Which of these 11 crystals that contain zirconium has a volume per atom of 21.853 Å³, within 0.300 Å³? We find out by calculating one candidate after another with PBE+D3(BJ) in GPAW. Known beforehand, the mean atomic mass of the candidates:

| candidate | mean atomic mass (u) |
|---|---|
| ZrHfBr7Cl (P1) | 86 |
| ZrSnSe3S (Cm) | 80 |
| ZrTiTe4 (P-3m1) | 108 |
| Zr2TeSe2S (Pm) | 83 |
| ZrHfPt2Se8 (C2/m) | 108 |
| SrZrBr2O2 (P4mm) | 62 |
| ZrSn3Se5S3 (Pm) | 78 |
| ZrGeTe4 (Cmc2_1) | 112 |
| ZrHfSe3S (P3m1) | 90 |
| ZrVS4 (P-6m2) | 45 |
| ZrHfS4 (P-3m1) | 66 |

In earlier results for crystals that contain zirconium, mean atomic mass and volume per atom mostly rise together: a higher mean atomic mass, a larger volume per atom. That tells us where to look.

ZrGeTe4 first. Its volume per atom is 28.106 Å³. Too high. So next a crystal with a lower mean atomic mass: ZrSn3Se5S3, whose mean atomic mass is 78 u. It gives 24.297 Å³. The last two results, on a straight line, point to a mean atomic mass of about 56 u. SrZrBr2O2 is closest with 62 u and gives 20.186 Å³. On a straight line through the last two points, the target needs a mean atomic mass of roughly 68 u. Nearest among those left: ZrHfS4, at 66 u. It gives 21.663 Å³. So this is the crystal we were looking for.